### Crystals that contain gold: screening for a target Young's modulus

Our aim is a crystal with a Young's modulus of 58 GPa, within 2 GPa, among 8 crystals that contain gold. We calculate candidates one after the other with PBE in SIESTA.

The table shows the volume per atom of every candidate, taken from earlier calculations.

```
candidate     structure  volume per atom (Å³)
CuAu3        Cu3Au type                 16.68
Na3AuO            Pm-3m                 19.67
K5NaAu2O2        I4/mmm                 27.80
Li3AuBr4         I4/mmm                 22.86
ZnAu3        Cu3Au type                 17.29
InAu2Pd            Pmmm                 18.02
K3AuO             Pm-3m                 29.70
MgAuSn     half-Heusler                 23.12
```

For crystals that contain gold, earlier results show that the Young's modulus mostly falls as the volume per atom rises, with a larger volume per atom giving a lower Young's modulus. This steers the search.

The search begins with InAu2Pd. Its Young's modulus is 85 GPa. The result is too high, so we move to a crystal with a larger volume per atom: Li3AuBr4, with 22.86 Å³. It gives 33 GPa. The linear estimate through the last two points is a volume per atom of 20.53 Å³. The nearest candidate still open is Na3AuO, with 19.67 Å³. The result is 59 GPa. This is the crystal in question, and the search ends after three runs.